The task is to find the pressure at which Cr (bcc) has a density of 7.42 g/cm³, to within 0.01 g/cm³. The answer is sought through PBE calculations in the unnamed plane-wave code. Results can be obtained at -2, -1, 0, 3, 7, 15, 30, 50, 75 and 100 GPa and at no other setting.

A first run at 0 GPa gives 7.48 g/cm³.

The last value was too high, and pressure raises the density. Accordingly, -2 GPa is tried next and yields 7.42 g/cm³. That result lies within the tolerance, and the search is complete.